The pressure at which the lattice parameter b of MoTeO6 (Pmm2) equals 7.4523 Å within 0.0080 Å is sought. Calculations are carried out with PBE in VASP 6.6.1. The available settings are limited to 0, 3, 6 and 12 GPa, and no runs are possible at other values.

A first calculation at 0 GPa yields 7.6053 Å. The value obtained so far is too high. Since pressure usually shortens the lattice parameters, the next run is made with 6 GPa, which gives 7.5219 Å. From a linear estimate based on the last two results, the target is expected near 11.0 GPa. The closest setting that can be used is 12 GPa, where 7.4537 Å is obtained. This result is accepted as within the tolerance, and the search is concluded.